**Choice of biaxial strain in the (10-10) plane for a target in-plane stress of In6As5N (P31m)**

Target: an in-plane stress of 1.080 GPa for In6As5N (P31m), within 0.100 GPa. The biaxial strain in the (10-10) plane is varied, and each run is calculated with PBEsol in the unnamed code. Only the settings -1, -0.5, +0.5 and +1 % are accessible to the calculations.

The first run, at −0.5 %, gives −0.532 GPa.

As the value is too low and more stretching needs more tensile stress, the next run uses +1 %. The result is 1.106 GPa.

The result meets the target of 1.080 GPa within tolerance, so the search stops here, after two runs.

Between the runs, the interpolated setting for exactly 1.080 GPa is about +0.976 %.